Our question concerns Mg6TeSeS4 (P3): for which biaxial strain in the (0001) plane is its band gap equal to 4.299 eV, within a tolerance of 0.008 eV? We answer it by calculation, using GPAW with PBE0@PBE. All structures had been relaxed beforehand, using PBEsol. In the present case, a calculation can be run at -3.6, -2.4, -1.2 and 0 % only.

The first run, at 0 %, gives 4.333 eV. Since the first run sat at the edge of the available settings and its value was too high, the remaining settings all lie on one side. Of these, −2.4 % is tried next and gives 4.250 eV. A linear estimate from the last two runs places the target near −1.0 %. The closest setting we can use is −1.2 %, and there the result is 4.300 eV. The result meets the target of 4.299 eV within the tolerance, and no further runs are needed.

To close this part, the runs are shown once more in a single table, in the order in which they were done.

```
strain (%),band gap (eV)
0,4.333
-2.4,4.250
-1.2,4.300
```